Locating a crystal with a set elastic constant C11 among crystals of space group I4mm

Of 13 crystals of space group I4mm, which reaches an elastic constant C11 of 173 GPa, within 10 GPa? Calculations with SevenNet-0 in SevenNet answer this, one candidate at a time.

Earlier calculations give the mean nearest-neighbour distance for each candidate, as follows.

\begin{tabular}{lr}
\hline
candidate & mean nearest-neighbour distance (Å) \\
\hline
HfTa2Nb2N5 & 2.195 \\
CaLaAlO4 & 2.064 \\
LiLa3In4 & 3.198 \\
La4BiSb & 3.325 \\
ZrNbCrN3 & 2.095 \\
HfPtBi & 2.897 \\
In2Ni3Ag & 2.550 \\
YScInN3 & 2.296 \\
VSiGe & 2.609 \\
Co2Ni2RuSi10 & 2.341 \\
KCo2SbAs & 2.552 \\
Ba4BiSb & 3.529 \\
Sr2Mn2ZnSn3 & 2.893 \\
\hline
\end{tabular}

Among crystals of space group I4mm, those with a larger mean nearest-neighbour distance have mostly had a lower elastic constant C11 in earlier results, and the search uses this. First candidate: Ba4BiSb. Its elastic constant C11 comes out as 24 GPa. The value falls short of the target, so the next candidate has a smaller mean nearest-neighbour distance. Sr2Mn2ZnSn3, at 2.893 Å, gives 50 GPa. The result lies below the target, so KCo2SbAs is tried next, as its mean nearest-neighbour distance is smaller (2.552 Å). It gives 71 GPa. The value lies below the target, so ZrNbCrN3 is chosen for its smaller mean nearest-neighbour distance, 2.095 Å. It yields 391 GPa. Drawing a straight line through the two most recent results points to a mean nearest-neighbour distance of roughly 2.406 Å. Among the candidates left, Co2Ni2RuSi10 lies closest, at 2.341 Å, and its calculation returned 171 GPa. This meets the target within the tolerance, so the search ends here with this crystal.